There are 11 crystals that contain lead to choose from, and the goal is a minimum direct gap of 1.690 eV within 0.050 eV. Candidates are calculated in turn with PBE in VASP. Earlier calculations give the mean nearest-neighbour distance for every candidate, listed below.

```
candidate,structure,mean nearest-neighbour distance (Å)
PbZrO3,Amm2,2.113
BePb2SeS2,P3m1,2.502
MgPb4Se4S,I4mm,2.856
BaSrZrPbO6,Pmmm,2.277
SnPbTeS,C2/m,3.015
HfSi2PbN4O2,P1,1.793
BaAl4PbTe8,P422,2.785
SnPbBi2O6,R-3,2.199
Ba2PbO4,Pbam,2.367
BaSn2PbO6,Pmm2,2.207
Pb2TeSe,R-3m,3.156
```

In earlier results for crystals that contain lead, the mean nearest-neighbour distance and the minimum direct gap mostly move in opposite directions. A larger mean nearest-neighbour distance therefore points to a smaller minimum direct gap, and that guides the choice.

I started with Pb2TeSe and got a minimum direct gap of 0.642 eV.

Since the value falls short, a candidate with a smaller mean nearest-neighbour distance comes next. That is BePb2SeS2 (2.502 Å), which gives 1.232 eV.

A linear estimate from the last two points places the target near a mean nearest-neighbour distance of 1.994 Å. The nearest candidate left is PbZrO3 (2.113 Å), which gives 2.921 eV.

From the last two results, the linear estimate is a mean nearest-neighbour distance of about 2.397 Å. Among those left, Ba2PbO4 is nearest with 2.367 Å. It gives 1.475 eV.

Linearly, the last two results point to a mean nearest-neighbour distance near 2.329 Å. The next candidate is BaSrZrPbO6, whose mean nearest-neighbour distance of 2.277 Å is nearest, and it gives 1.713 eV.

This is close enough to 1.690 eV, and the search ends here after five runs.